# A wanted substitution energy among germanium-doped crystals that contain silicon

The search covers 12 germanium-doped crystals that contain silicon and looks for a substitution energy of 0.45 eV ± 0.07 eV. Each candidate gets its own PBE calculation in the unnamed plane-wave code. The table lists the change in volume per atom of every candidate, taken from earlier calculations.

\begin{tabular}{lrrr}
\hline
candidate & crystal structure & defect & change in volume (\%) \\
\hline
LiRh2Si2 & P4/mbm & Ge-doped, cell of 30 atoms & 0.79 \\
Sr3LaSi8 & R32 & Ge-doped, cell of 24 atoms & 0.75 \\
CoSi2 & fluorite & Ge-doped, cell of 24 atoms & 0.99 \\
TiTaSi4 & C2/m & Ge-doped, cell of 36 atoms & 0.51 \\
ZnSiN2 & P3m1 & Ge-doped, cell of 36 atoms & 5.28 \\
Si3Se2O4 & C2 & Ge-doped, cell of 27 atoms & 0.92 \\
SrSi2 & P4\_132 & Ge-doped, cell of 24 atoms & 0.71 \\
La2FeCoSi2 & P-4m2 & Ge-doped, cell of 24 atoms & 0.41 \\
Co4NiSi10 & R-3m & Ge-doped, cell of 45 atoms & 0.56 \\
NbReSi & P-62m & Ge-doped, cell of 27 atoms & 1.45 \\
Ni3Pd2Pt3Si4 & Pm & Ge-doped, cell of 24 atoms & 1.12 \\
TiSi & Pnma & Ge-doped, cell of 32 atoms & 0.52 \\
\hline
\end{tabular}

Earlier results on germanium-doped crystals that contain silicon guide the selection. Where the change in volume per atom is larger, the substitution energy is mostly higher as well.

The first candidate is Ge-doped NbReSi, with a substitution energy of 1.09 eV. Since the value is too high, we choose Ge-doped Co4NiSi10, whose change in volume per atom is smaller at 0.56 %. Its result is 0.63 eV. That is too high, so the next candidate has a smaller change in volume per atom: Ge-doped La2FeCoSi2, at 0.41 %. It gives 0.29 eV. The result falls short of the target. We move to a larger change in volume per atom and pick Ge-doped TiSi (0.52 %), which gives 0.43 eV. This is the crystal sought. The search takes four runs in all.